To find which of 13 crystals that contain gallium has an effective electron mass of 0.142 mₑ within 0.010 mₑ, we run LDA calculations in GPAW 26.7.0, one candidate at a time. We used crystal structures relaxed earlier with PBEsol. The table below summarizes what earlier calculations give for the band gap of each candidate.

<table>
<tr><th>candidate</th><th>band gap (eV)</th></tr>
<tr><td>Ga2In2AsP3 (Amm2)</td><td>0.5</td></tr>
<tr><td>Ga2HgSe4 (I-4)</td><td>0.9</td></tr>
<tr><td>AlGa5N6 (Cm)</td><td>2.2</td></tr>
<tr><td>AlGa2BN4 (Pm)</td><td>3.1</td></tr>
<tr><td>YAl4Ga3N8 (Pm)</td><td>2.4</td></tr>
<tr><td>Li2Ga2TeSe3 (C2)</td><td>1.9</td></tr>
<tr><td>Ga5In3N8 (Pm)</td><td>0.9</td></tr>
<tr><td>BaGa2O4 (Cc)</td><td>3.0</td></tr>
<tr><td>AlGaInP3 (Imm2)</td><td>1.4</td></tr>
<tr><td>Al2GaInO6 (Cm)</td><td>2.6</td></tr>
<tr><td>Li2Ga2TeO3 (C2)</td><td>1.8</td></tr>
<tr><td>Ga4InP5 (I-4)</td><td>1.4</td></tr>
<tr><td>GaN (wurtzite)</td><td>2.1</td></tr>
</table>

Among crystals that contain gallium, earlier results indicate that the band gap and the effective electron mass tend to rise together. This is used to guide the choice.

1. Starting with BaGa2O4, the calculation gives 0.358 mₑ.
2. Since the result is above the target, the next candidate should have a smaller band gap. We pick AlGaInP3 (1.4 eV), which gives 0.146 mₑ.

This crystal fits the target of 0.142 mₑ, which ends the search.